Using FLEUR MaX-R8.1 with PBEsol, a series of runs for Gd2C (R-3m) was made to locate the strain along [0001] under uniaxial stress that gives a Fermi velocity of 2.896 ×10⁵ m/s to within 0.007 ×10⁵ m/s. Only the settings -3, -2, -1 and 0 % were accessible in the calculations.

A value of 2.804 ×10⁵ m/s is obtained in the first run, at 0 %. Here the opening run sat at a limit of the range and came out too low. The search therefore turns to the remaining side, where −1 % gives 2.852 ×10⁵ m/s. The linear estimate based on the last two runs is about −1.9 %. Running at the nearest available setting, −2 %, yields 2.901 ×10⁵ m/s. This lies within the tolerance, so the search ends here.

All runs described above are listed below in the order in which they were made.

| strain (%) | mean Fermi velocity (×10⁵ m/s) |
|---|---|
| 0 | 2.804 |
| −1 | 2.852 |
| −2 | 2.901 |